The question: which of 15 crystals that contain oxygen has an effective electron mass of 0.247 mₑ, within 0.030 mₑ? The effective electron mass is calculated with vdW-DF2 in SIESTA 5.4.2, one candidate at a time. The minimum direct gap of every candidate is known from earlier calculations. Here they are.

| candidate | structure | minimum direct gap (eV) |
|---|---|---|
| Ta2Zn2O7 | C2/m | 3.455 |
| WMoO6 | Amm2 | 1.361 |
| Ba3Zr2SnO9 | P4/mmm | 1.828 |
| Mg2Zn3O5 | R3m | 1.487 |
| ZnSnO2 | P4mm | 2.006 |
| ZrTiPb2O6 | Cm | 2.823 |
| Ba2TaBiO6 | R-3 | 2.752 |
| K2O | antifluorite | 2.077 |
| BaSrHfTiO6 | Pmm2 | 2.401 |
| SrZrO3 | Cm | 3.486 |
| NaCNO | R3m | 4.357 |
| Ba3Ti2SnO9 | Pmm2 | 1.647 |
| Ba3Hf2SnO9 | P4/mmm | 1.771 |
| NaH2IO2 | Cmcm | 2.130 |
| BaSrZrHfO6 | Pmmm | 3.347 |

Among crystals that contain oxygen, a larger minimum direct gap mostly goes with a larger effective electron mass. Earlier results show this. It guides which candidate to try next. First candidate: BaSrZrHfO6, with an effective electron mass of 0.536 mₑ. The last result is too high. So the next candidate has a smaller minimum direct gap: Ba2TaBiO6, at 2.752 eV. It gives 0.486 mₑ. The result is too high. NaH2IO2 has a smaller minimum direct gap, namely 2.130 eV. It comes out at 0.733 mₑ. NaH2IO2 did not behave as the rule of thumb predicts. Its result is further from the target. The minimum direct gap is only part of the picture. We are above the target. We pick a crystal with a smaller minimum direct gap. That is Mg2Zn3O5, with 1.487 eV, and it gives 0.229 mₑ. The target was 0.247 mₑ. This crystal meets it, so the search stops here.